### Search over thickness of a film with (001) faces for a chosen band gap of BeO (P4_2/mnm)

Question: at which thickness of a film with (001) faces does the band gap of BeO (P4_2/mnm) reach 5.702 eV, within 0.007 eV? Answered with TPSS calculations in VASP. Before the calculations, each structure was relaxed using r2SCAN. Only the settings 5.4, 8.1, 10.8 and 13.4 Å are open for runs.

First run at 8.1 Å: 5.654 eV. Below target. To find the direction, a second run at 5.4 Å: 5.580 eV.

The last step moved away from the target, so 10.8 Å, on the other side, is next. It gives 5.701 eV. This is within the tolerance, so the search ends.